Choosing the biaxial strain in the (001) plane at which CdCuAgSiTe4 (I-4) attains a required mean nearest-neighbour distance

This section looks for the biaxial strain in the (001) plane at which the mean nearest-neighbour distance of CdCuAgSiTe4 (I-4) comes to 2.612 Å (to within 0.001 Å). The calculations use PBEsol in Quantum ESPRESSO 7.5. Runs are possible at -0.8, 0, +0.8 and +1.6 % and at no other settings.

At 0 %, the starting point, the result is 2.605 Å. The current value is too low. It is known that stretching a crystal usually moves its atoms apart, so the appropriate next step is +1.6 %, for which the value is 2.613 Å. The result falls within the tolerance, so no further runs are needed. In all, two runs were made.